Goal: a Debye temperature of 259.72 K ± 20.00 K among 12 crystals that contain gallium. Candidates are calculated one by one (SevenNet-0, SevenNet). Each candidate's mean nearest-neighbour distance, taken from earlier calculations, is listed below.

| candidate | structure | mean nearest-neighbour distance (Å) |
|---|---|---|
| Li2AlGaO4 | C2/m | 1.9964 |
| Al4GaB3Sb8 | Cm | 2.4329 |
| Al2Ga3InN6 | P3m1 | 1.9509 |
| Sc8AlGaN10 | P-1 | 2.1837 |
| HfZn3Al2Ga | C2/m | 2.8068 |
| ScGaAu2Se4 | P-3m1 | 2.4946 |
| GaCdCuS3 | Cm | 2.3379 |
| Ga2CuAgSe4 | I-4 | 2.4786 |
| Y3Ga2Ir2Sb2 | C2/m | 2.7045 |
| Ga3InSb2P2 | Cm | 2.4897 |
| LiGa2AgO4 | P3m1 | 1.9101 |
| Zn2Ga2CdGeO8 | Cm | 1.9681 |

Earlier results for crystals that contain gallium show that those with a larger mean nearest-neighbour distance mostly have a lower Debye temperature. This guides the choice.

Zn2Ga2CdGeO8 comes first and yields 365.70 K.

The result is too high. Sc8AlGaN10, with the larger mean nearest-neighbour distance of 2.1837 Å, follows and gives 734.16 K.

Against the rule of thumb, Sc8AlGaN10 lands further from the target. Mean nearest-neighbour distance alone does not decide, and the search goes on. To come down, the search turns to a larger mean nearest-neighbour distance: HfZn3Al2Ga (mean nearest-neighbour distance 2.8068 Å) yields 272.11 K.

This crystal is therefore the answer, found after three runs.